# Minimum direct gap of W3MoO12 (Cm) as a function of pressure: locating a target value

Using CP2K with PBEsol, a series of runs is made to locate the pressure at which the minimum direct gap of W3MoO12 (Cm) matches 1.031 eV to within 0.005 eV. Prior to these calculations, all structures had been relaxed using r2SCAN. It should be borne in mind that the workflow permits runs at 0, 2.5, 5 and 10 GPa alone.

Starting at 0 GPa yields 1.075 eV. Next is 2.5 GPa, which gives 1.042 eV. It was chosen because the first run, at an extreme of the range, gave a value above the target, so only one side of the range was left to search. Still short of the target, though heading the right way, so the next run goes on to 10 GPa. The result is 0.978 eV. Since the target falls between the values at 2.5 GPa and 10 GPa, a run at 5 GPa, which sits between them, comes next. This gives 1.028 eV. The result is within tolerance, which concludes the search. Interpolation between the results puts the setting for exactly 1.031 eV at approximately 4.46 GPa.